Calculations with PBE in VASP 6.6.1 were used to determine the biaxial strain in the (001) plane for which InAgAsCl (I2_12_12_1) reaches a volume per atom of 29.45 Å³, within 0.06 Å³. The available runs are restricted to -2, -1, 0, +1 and +2 %, and intermediate settings were not computed.

We started at 0 %, which gives 29.88 Å³. So far the result is too high. Because stretching a crystal usually gives it more volume, the search continued with -1 % and obtained 29.58 Å³. That step went the right way but not far enough, so we moved further to -2 %, which gives 29.28 Å³. Since the target of 29.45 Å³ lies between the results for -2 % and -1 %, which are neighbours among the available settings, and neither is within the tolerance, the search finds no suitable setting. The best is -1 % with 29.58 Å³. A straight line through both results meets the target near -1.4 %.